# Pd2Ru3Si3Ge2 (Cmmm): matching a target volume per atom by varying the pressure

The question was at which pressure the volume per atom of Pd2Ru3Si3Ge2 (Cmmm) reached 13.35 Å³, within 0.01 Å³. We answered it with r2SCAN calculations in VASP 6.6.1. The answer had to come from runs at 0, 1.5, 3 and 4.5 GPa. Those were the only settings allowed.

A first run at 0 GPa came out at 13.53 Å³.

The current value was too high. The next step followed from the fact that pressure lowers the volume per atom. We chose 1.5 GPa. It gave 13.44 Å³.

From the last two runs, a straight line gave about 3.0 GPa. We took 3 GPa, the closest available. It gave 13.35 Å³.

The target was 13.35 Å³, and this result fell within the tolerance. The search ended.